# Control of density in NbFeSb (half-Heusler) by share of Sb replaced by As

The aim is to find the share of Sb replaced by As that brings the density of NbFeSb (half-Heusler) to 8.78 g/cm³ with a tolerance of 0.02 g/cm³. Calculations are carried out at the PBEsol level in Quantum ESPRESSO 7.5. The search is restricted to the discrete settings 0, 25, 50, 75 and 100 %.

The search begins at 75 %, where the value is 8.42 g/cm³. As the result lies below the target and the direction of change is not yet known, a second calculation is carried out at 25 %. It gives 8.67 g/cm³. A straight line through the last two runs reaches the target at approximately 3 %. The nearest available setting, 0 %, gives 8.79 g/cm³. Agreement with 8.78 g/cm³ is thus achieved within the tolerance, concluding the search after three runs.